### Which crystal to pick among crystals that contain sulfur for a target band gap

The goal here is to find, among 8 crystals that contain sulfur, one with a band gap of 1.3 eV, within 0.1 eV. Candidates were calculated one after another with LDA+SOC in VASP 6.6.1. Previous calculations already provide the volume per atom for all candidates. They are collected in the table.

\begin{tabular}{lrr}
\hline
candidate & structure & volume per atom (Å³) \\
\hline
HfS2 & CdI2 type & 20.71 \\
SnS & rock salt & 23.10 \\
SiS2 & P4\_2/nmc & 19.80 \\
SnS2 & P4\_2/nmc & 23.99 \\
Li2S & antifluorite & 14.56 \\
PbS2 & P4\_2/nmc & 24.45 \\
SnS2 & CdI2 type & 21.74 \\
GeS2 & P4\_2/nmc & 20.76 \\
\hline
\end{tabular}

The choice is guided by earlier results for crystals that contain sulfur. In these, crystals with a larger volume per atom mostly have a smaller band gap.

A first calculation for GeS2 yields a band gap of 1.0 eV. Too low, so we looked for a smaller volume per atom. The choice is SiS2, whose volume per atom is 19.80 Å³, and the result is 1.3 eV. That matches the target of 1.3 eV, and the search ends with this crystal.